## The biaxial strain in the (111) plane that gives Hf2SiN4 (spinel) a chosen volume per atom

The target is a volume per atom of 11.790 Å³ for Hf2SiN4 (spinel), within 0.020 Å³. The setting to vary is biaxial strain in the (111) plane. Each run uses r2SCAN in VASP 6.6.1. The settings at which a calculation may be performed are restricted to 0, +1, +2 and +3 %.

The search begins at 0 %. There the value is 11.456 Å³. So far the result was too low. It is known that stretching a crystal usually gives it more volume. That pointed to +2 % as the next setting. The run gave 11.780 Å³. This result is within the tolerance. In total the search used two runs.